## Which share of Zr replaced by Hf brings ZrAlNi (P-62m) to the set density of states near the Fermi level

Target: a density of states near the Fermi level of 0.509 states/eV per atom for ZrAlNi (P-62m), within 0.005 states/eV per atom, to be reached by adjusting the share of Zr replaced by Hf. Runs use PBEsol in VASP. Possible settings: 0, 33.3, 66.7 and 100 % only.

A first calculation at 33.3 % yields 0.542 states/eV per atom.

The value is above the target. A single run says nothing about direction, so 100 % is tried as well and gives 0.478 states/eV per atom.

The last two runs give a linear estimate of about 68 %. Nearest available: 66.7 %, with 0.509 states/eV per atom.

Close enough to 0.509 states/eV per atom, and the search stops here.